A density of 4.54 g/cm³, within 0.08 g/cm³, is sought among 12 crystals of space group I-42m that contain sulfur. Candidates are calculated one after another with HSE06 in the unnamed plane-wave code.

The mean atomic mass is already available for each candidate. It is shown in the table.

```
candidate  mean atomic mass (u)
Cu2HgSiS4                  60.5
Cu2HgGeS4                  66.1
Mg2AlAgS4                  39.0
Cu2ZnSnS4                  54.9
Cu3SbS4                    55.1
Zn2InCuS4                  54.7
Mg2InCuS4                  44.4
SrCu2SiS4                  46.4
CdAg2SiS4                  60.6
AlAgHg2S4                  83.0
CdCu2SnS4                  60.8
ZnCu2PbS4                  66.0
```

In crystals of space group I-42m that contain sulfur, the mean atomic mass and the density mostly rise together, as earlier results show. Those with a higher mean atomic mass thus tend to have a higher density. This guided the search. Mg2InCuS4 is calculated first. Its density comes out as 3.33 g/cm³. This falls short of the target. CdCu2SnS4 is chosen next, since its mean atomic mass of 60.8 u is higher. The result is 4.69 g/cm³. The last two results define a straight line. It reaches the target near a mean atomic mass of 59.0 u. Cu2HgSiS4, with 60.5 u, is closest. It yields 5.15 g/cm³. The result for Cu2HgSiS4 goes against the rule of thumb. It lies further from the target. Factors other than the mean atomic mass matter as well. The search goes on. Since the result is too high, the next candidate has a lower mean atomic mass. For Zn2InCuS4 (54.7 u), we obtain 4.38 g/cm³. From the last two results, a linear estimate gives a mean atomic mass of about 55.9 u. The next candidate is Cu3SbS4, with 55.1 u. It gives 4.64 g/cm³. The result is too high. The next crystal, Cu2ZnSnS4, has a lower mean atomic mass of 54.9 u. It yields 4.52 g/cm³. This is the crystal that was looked for. No further crystals were checked.